## Finding the biaxial strain in the (0001) plane that gives Ga3In2As5 (R3m) a chosen mean nearest-neighbour distance

The question is this. At which biaxial strain in the (0001) plane does the mean nearest-neighbour distance of Ga3In2As5 (R3m) reach 2.4934 Å, within 0.0010 Å? We answer it with calculations using PBEsol in VASP. The choice is restricted. Runs are possible at 0, +1, +2 and +3 %, and not at values in between.

The search begins at 0 %, and this run gives 2.4857 Å. Here the result is too low. Since stretching a crystal usually moves its atoms apart, we can tell where to look rather than guess. The next run uses +2 %, and it yields 2.5000 Å. Drawing a straight line through the last two results, we expect the target near +1.1 %. We run at +1 %, the closest setting available, and obtain 2.4928 Å. That value is near enough to the target, so we stop after three runs.